## Finding a crystal with a given minimum direct gap among crystals of two elements

This section searches 12 crystals of two elements for one with a minimum direct gap of 1.6 eV, to within 0.2 eV. Candidates are calculated one at a time with WC in GPAW. Before these calculations, the structures were relaxed with a different method, PBE. The mean atomic mass of every candidate is already known and is listed in the following table.

| candidate | structure | mean atomic mass (u) |
|---|---|---|
| SiO2 | R32 | 20.0 |
| ZnSe | wurtzite | 72.2 |
| Ga2Se3 | Cc | 75.3 |
| Si3N4 | P6_3/m | 20.0 |
| ZnSe | P6_3mc | 72.2 |
| SiO2 | P3_221 | 20.0 |
| InS | Pnnm | 73.4 |
| SnO2 | Pbcn | 50.2 |
| TiO2 | rutile | 26.6 |
| Si4Ge | Cm | 37.0 |
| SnF2 | P4_12_12 | 52.2 |
| In2O3 | C2/m | 55.5 |

Earlier results for crystals of two elements indicate that a higher mean atomic mass mostly goes together with a smaller minimum direct gap. The choice of candidates was based on this.

1. As a starting point, SnO2 is calculated, giving a minimum direct gap of 0.9 eV.
2. The value falls short of the target, and the search therefore moves to a lower mean atomic mass. For TiO2, with a mean atomic mass of 26.6 u, the result is 1.7 eV.

This value meets the target within the tolerance, so this crystal is the one being looked for.